Finding the share of Li replaced by Na that gives Li2Se (antifluorite) a set lattice parameter a

Goal: a lattice parameter a of 5.92 Å ± 0.04 Å for Li2Se (antifluorite), by varying the share of Li replaced by Na. Calculations: PET-OMAD-S, UPET. Runs are possible only at 0, 12.5, 50, 87.5 and 100 %.

First, at 100 %, the result is 6.78 Å.
With the extreme setting the value is too high, which leaves settings on one side only. 50 % comes next and gives 6.43 Å.
The trend is right but too small, so 12.5 % follows and gives 6.08 Å.
Not far enough yet. Further on, at 0 %, the result is 5.95 Å.
This lies within the tolerance. Done after four runs.